A maximum zone-centre phonon frequency without LO shift of 524.88 cm⁻¹, within 30.00 cm⁻¹, is looked for among 11 crystals that contain tin. Candidates are calculated singly with PET-MAD-S 1.6 in UPET. From earlier calculations, the following values of volume per atom are available for the candidates:

```
candidate	structure	volume per atom (Å³)
Si6Ge9Sn	P3m1	22.446
CdSnS2	R3m	29.310
HfSiSnC	P3m1	18.875
Si4SnC5	Cm	11.376
CdSn4Se5	I4/m	26.608
MgGe2SnN4	Cm	13.335
CdGe2SnN4	Cm	13.584
GeSnS2	R-3m	22.283
Zn5SnTeSe5	P3m1	25.938
CsRbSnI5F	Imm2	42.641
La2SnS2N2	P-6m2	20.462
```

Among crystals that contain tin, a larger volume per atom has mostly been found together with a lower maximum zone-centre phonon frequency without LO shift in earlier results. The choice of the next candidate was guided by this.

A first calculation for Si6Ge9Sn yields 470.94 cm⁻¹.

With the result below the target, La2SnS2N2 is calculated next, as its volume per atom of 20.462 Å³ is smaller. This yields 507.53 cm⁻¹.

This crystal is therefore the one that was sought, and the search ends after two runs.